Selecting from indium-doped crystals that contain germanium by change in volume per atom

This workflow searches 11 indium-doped crystals that contain germanium for one whose change in volume per atom equals 1.02 % to within 0.10 %, calculating candidates one after another with PBEsol in the unnamed code.

Each candidate's distance to the site's neighbours has been calculated before, and the table below summarizes these results.

\begin{tabular}{lrrr}
\hline
candidate & crystal structure & defect & mean distance to neighbours (Å) \\
\hline
Si15Ge & Cm & In-doped, cell of 48 atoms & 2.5622 \\
Cu2GeS3 & Imm2 & In-doped, cell of 30 atoms & 2.4704 \\
GeSe2 & I-42d & In-doped, cell of 48 atoms & 2.5852 \\
MgCoGeO4 & Imma & In-doped, cell of 28 atoms & 2.1428 \\
Pt2SiGe & Pm & In-doped, cell of 32 atoms & 2.7586 \\
Si5Ge6Sn & P3m1 & In-doped, cell of 48 atoms & 2.5602 \\
MgGeO3 & R-3 & In-doped, cell of 40 atoms & 2.2015 \\
Zr5TaGe4 & P4/m & In-doped, cell of 30 atoms & 2.8428 \\
Si3GeO8 & P2/m & In-doped, cell of 48 atoms & 2.0527 \\
Si2GeSnC2 & P3m1 & In-doped, cell of 36 atoms & 2.1848 \\
Ni2SiGe & P2\_1/m & In-doped, cell of 32 atoms & 2.5188 \\
\hline
\end{tabular}

The choice is guided by earlier results for indium-doped crystals that contain germanium, where the change in volume per atom is mostly smaller when the distance to the site's neighbours is larger.

1. Starting the search, In-doped Cu2GeS3 is calculated first and gives 1.41 %.
2. This is too high, so the next candidate should have a larger distance to the site's neighbours. The choice is In-doped Ni2SiGe, whose distance to the site's neighbours is 2.5188 Å, and it gives 2.27 %.
3. The result for In-doped Ni2SiGe moved away from the target, against the rule of thumb, which shows that distance to the site's neighbours is not all that matters. The search continues. With the last result too high, In-doped Pt2SiGe is chosen next for its larger distance to the site's neighbours of 2.7586 Å. Its calculation gives 0.99 %.

With this value the crystal meets the requirement, and no further candidates need to be calculated.